# Finding a crystal with a set density among crystals that contain tellurium

This part of the report searches 13 crystals that contain tellurium for one with a density of 7.0 g/cm³, within 0.1 g/cm³, and the density of each candidate is calculated in turn with PBE+D3(BJ) in GPAW 26.7.0. The following table gives the mean atomic mass of each candidate, which was known before the search.

| candidate | mean atomic mass (u) |
|---|---|
| NbReTe2S2 (P-6m2) | 99.7 |
| In6Te2SeS3 (Cm) | 93.3 |
| Mo3TeSe4S (Cm) | 84.8 |
| InSbTe2Se (Cm) | 114.2 |
| ZrHf3Te3Se5 (Pm) | 117.0 |
| HfWMo2Te8 (Pm) | 131.3 |
| Hf3Te2Se3S (Cm) | 117.7 |
| ZnCd3Te4 (P-43m) | 114.1 |
| HgPbTeSe (P6_3mc) | 153.6 |
| Bi2Sb2Te3S3 (R3m) | 114.0 |
| Bi2SbAsTe5Se (Pm) | 133.2 |
| Be4TeS7 (F-43m) | 32.3 |
| HfTiTe4 (C2/m) | 122.8 |

The choice of candidates was guided by earlier results for crystals that contain tellurium, which show that those with a higher mean atomic mass mostly have a higher density as well.

The search begins with NbReTe2S2, for which the calculation gives 8.3 g/cm³. The result is too high, which points to a lower mean atomic mass. The next candidate is therefore Mo3TeSe4S, with a mean atomic mass of 84.8 u, and it gives 7.0 g/cm³. Mo3TeSe4S meets the target with 7.0 g/cm³, so the search ends after two runs.